We are looking among 12 crystals that contain cobalt for one with an electron–phonon coupling constant of 0.230, give or take 0.020. Candidates are calculated one by one with PBEsol in the unnamed plane-wave code.

Earlier calculations give the following Drude plasma energy for each candidate.

| candidate | Drude plasma energy (eV) |
|---|---|
| CoNiMo2 (Pmmm) | 5.86 |
| TaAlCo2 (P4/mmm) | 5.23 |
| CoMoSi4 (P4/mmm) | 4.03 |
| CoPtO2 (R-3m) | 4.65 |
| Ta2CoNi (Pmmm) | 6.17 |
| TaCo2Cu (P4/mmm) | 2.79 |
| HfCo2Si2 (I4/mmm) | 4.49 |
| NbCo2Rh (P4/mmm) | 4.84 |
| AlCo (CsCl type) | 4.04 |
| AlGaCo2 (P4/mmm) | 4.06 |
| In3CoNi2 (Cmmm) | 4.47 |
| Al5Co (P2/m) | 5.19 |

Within crystals that contain cobalt, the electron–phonon coupling constant is mostly larger when the Drude plasma energy is higher, based on earlier results. We lean on that here. Starting with CoNiMo2, we get an electron–phonon coupling constant of 0.314. That is too high, so we move to a crystal with a lower Drude plasma energy: Al5Co, at 5.19 eV. It gives 0.300. Since the value is too high, we try NbCo2Rh, which has a lower Drude plasma energy of 4.84 eV. Result: 0.216. The search is done, since this crystal is the match. Total: three runs.